Which of 11 crystals of three elements has an effective hole mass of 1.202 mₑ, within 0.100 mₑ? Calculations with r2SCAN in VASP 6.6.1 answer this, one candidate at a time. The geometries on which these values rest were obtained earlier by relaxation with LDA.

The table below gives the minimum direct gap of every candidate, taken from earlier calculations.

| candidate | minimum direct gap (eV) |
|---|---|
| LuTaO4 (I-4m2) | 3.562 |
| ScTaO4 (I-4m2) | 3.530 |
| ZrGeO4 (Pmmn) | 1.875 |
| Mg3ZnSe4 (P4/mmm) | 1.384 |
| YTaO4 (I-4m2) | 3.600 |
| BaSnS2 (P2_1/c) | 2.144 |
| GaIn2Sb3 (Imm2) | 0.302 |
| SiSe2O6 (P2_1/c) | 4.800 |
| In3As2P (Imm2) | 0.629 |
| Ga5AsP4 (R3m) | 1.789 |
| Sc2SeO2 (I-4m2) | 1.294 |

In earlier results for crystals of three elements, the minimum direct gap and the effective hole mass have mostly risen together, so that a larger minimum direct gap points to a larger effective hole mass. This serves as a guide for the search.

A first calculation, for YTaO4, gives 2.829 mₑ. Since the result exceeds the target, we turn to a smaller minimum direct gap and take Sc2SeO2, with 1.294 eV, which gives 1.348 mₑ. Being too high, this points towards a smaller minimum direct gap. The candidate In3As2P, with a minimum direct gap of 0.629 eV, gives 0.103 mₑ. With the value of 1.348 mₑ for Sc2SeO2 as the nearest result, the search has reached its end. What has been computed so far, read together with the rule that shaped the search, requires a minimum direct gap between 0.629 eV and 1.294 eV. Among the candidates still untried, none has a minimum direct gap in that range.